# In search of the right biaxial strain in the (0001) plane: the mean nearest-neighbour distance of SrAlSiH (P3m1)

At which biaxial strain in the (0001) plane does the mean nearest-neighbour distance of SrAlSiH (P3m1) come to 2.103 Å, within 0.001 Å? I tried to answer this with r2SCAN calculations in VASP. The settings available to me were limited to -2.25, -1.5, -0.75 and 0 %.

I started at 0 % and got 2.110 Å. So far the value was too high. It is well established that stretching a crystal usually moves its atoms apart, so the next setting to try was -1.5 %, and it gave 2.095 Å. By a straight line through the last two points, the target should lie around -0.70 %. At -0.75 %, the nearest setting, the result is 2.103 Å. This is within the tolerance, so the search is over.